Among 10 point defects in crystals that contain magnesium, one with a substitution energy of 1.27 eV, within 0.09 eV, is to be found. Candidates are calculated one at a time with PBEsol in the unnamed code. Known change in volume per atom of the candidates, from previous calculations:

```
candidate   crystal structure                      defect  change in volume (%)
Mg2GaCuSe4              I-42m  As-doped, cell of 40 atoms                 0.218
Mg2Cd3Se5               I-4m2  As-doped, cell of 50 atoms                -0.046
Mg2InAgS4               I-42m  Ga-doped, cell of 40 atoms                 0.291
Mg3BN3               P6_3/mmc  As-doped, cell of 56 atoms                 3.849
MgCrF6                    R-3  Fe-doped, cell of 32 atoms                -0.586
MgCu2SiSe4             Pmn2_1  Cl-doped, cell of 32 atoms                 0.891
MgHgS2                     Cm  Zn-doped, cell of 32 atoms                -0.976
MgO                 rock salt   P-doped, cell of 32 atoms                 7.135
Mg2Zn2BeS5                R3m  As-doped, cell of 40 atoms                 0.734
MgSiP2                  I-42d  Be-doped, cell of 40 atoms                -1.980
```

Among point defects in crystals that contain magnesium, a larger change in volume per atom has mostly gone with a higher substitution energy in earlier results. The choice is guided by this.

The first candidate is P-doped MgO, with a substitution energy of 9.48 eV. The result is too high, so a crystal with a smaller change in volume per atom is taken next: Be-doped MgSiP2, with -1.980 %. It gives 0.80 eV. A straight line through the last two results puts the target at a change in volume per atom of about -1.486 %. Of those left, Zn-doped MgHgS2 comes nearest (-0.976 %) and gives 1.24 eV. This crystal matches the target, so the search is stopped. Total: three runs.